Finding the strain along [100] under uniaxial stress that gives LaYSc2O6 (Cm) a set band gap

At which strain along [100] under uniaxial stress does LaYSc2O6 (Cm) reach a band gap of 3.19 eV, within 0.01 eV? LDA calculations in CP2K 2026.2 answer this. The search is restricted to the settings 0, +0.75, +1.5 and +2.25 %.

The first run, at 0 %, gives 3.15 eV.

With the extreme setting the value is too low, which leaves settings on one side only. +0.75 % comes next and gives 3.19 eV.

This matches 3.19 eV within the tolerance. The search ends after two runs.